Strain along a shortest lattice vector under uniaxial stress required for a target band gap of GaIn2Se3 (single layer)

Target: a band gap of 2.455 eV for GaIn2Se3 (single layer), within 0.008 eV, set by strain along a shortest lattice vector under uniaxial stress. Runs use HSE06@PBE in GPAW. Structures had been relaxed with PBEsol before these calculations. Settings other than -1, -0.5, 0, +0.5 and +1 % are not available.

Starting at -1 % gives 2.486 eV.
Since the first run, at an extreme setting, came out too high, only the settings on one side remain. Setting 0 % follows and gives 2.413 eV.
A straight line through the last two runs reaches the target at about -0.58 %. The nearest available setting, -0.5 %, gives 2.450 eV.
This meets the target within the tolerance, and no further runs are needed.

The table lists every run above in the order in which it was made.

```
strain (%)  band gap (eV)
-1                  2.486
0                   2.413
-0.5                2.450
```